Among 9 crystals of four elements, I searched for one whose maximum zone-centre phonon frequency without LO shift equals 179 cm⁻¹ to within 20 cm⁻¹, using MACE-MPA-0 calculations in MACE, one candidate at a time. The table below gives the known mean atomic mass for every candidate.

| candidate | structure | mean atomic mass (u) |
|---|---|---|
| GaNiCuPt | F-43m | 96.76 |
| MnFe2Ni5Pd4 | Pmm2 | 73.81 |
| Ta3Nb4WC4 | P3m1 | 95.53 |
| LaCuPO | R-3m | 62.36 |
| Li2AlGaO4 | P-3m1 | 21.82 |
| Ba2ZrHfO6 | P4/mmm | 64.04 |
| Ni2Pt2RuSi4 | P3m1 | 80.11 |
| KYCr2O6 | P-6m2 | 32.80 |
| AuPdPtSn | F-43m | 154.30 |

Earlier results for crystals of four elements show that those with a higher mean atomic mass mostly have a lower maximum zone-centre phonon frequency without LO shift. I used this to guide the choice of the next candidate. Starting with LaCuPO, I obtain 383 cm⁻¹. Because this is too high, I picked Ta3Nb4WC4 next, with a higher mean atomic mass (95.53 u). The calculation yields 606 cm⁻¹. The result of Ta3Nb4WC4 departs from the expected trend and moves away from the target, so more than the mean atomic mass is involved. The search went on. To bring the result down, I turned to AuPdPtSn, which has a higher mean atomic mass of 154.30 u. Its result is 136 cm⁻¹. The value is below the target. Moving to a lower mean atomic mass, I calculated GaNiCuPt, whose mean atomic mass is 96.76 u, and found 189 cm⁻¹. This crystal is therefore the one I was looking for.